Calculations with LDA in FLEUR MaX-R8.1 are used to identify which of 9 crystals that contain gold has a maximum atomic spin moment of 2.92 μB, within 0.10 μB. The candidates are treated one at a time. Prior to these calculations, all structures were relaxed with PBE.

The table below gives, for each candidate, the density of states near the Fermi level from earlier calculations.

| candidate | DOS within 0.2 eV of the Fermi level (states/eV per atom) |
|---|---|
| MnAl4Au (I422) | 0.5 |
| CoAuPtSn (F-43m) | 1.5 |
| Mn2NiAu (P4/mmm) | 0.8 |
| Ni3Au (Fm-3m) | 1.6 |
| FeAu4 (R-3m) | 0.6 |
| Fe2Ni3Au3 (P-4m2) | 1.3 |
| CoAg2Au (Pmm2) | 1.1 |
| Ni5Au3 (I4/mmm) | 1.6 |
| Ni2AuIr (Pmmm) | 1.6 |

The choice is guided by earlier results for crystals that contain gold, in which those with a higher density of states near the Fermi level mostly have a smaller maximum atomic spin moment.

The first crystal calculated is CoAg2Au, with the result 1.79 μB.

As the value falls short of the target, the next candidate is chosen with a lower density of states near the Fermi level. This is FeAu4 (0.6 states/eV per atom), which yields 2.88 μB.

This crystal is therefore the one sought, and the search ends.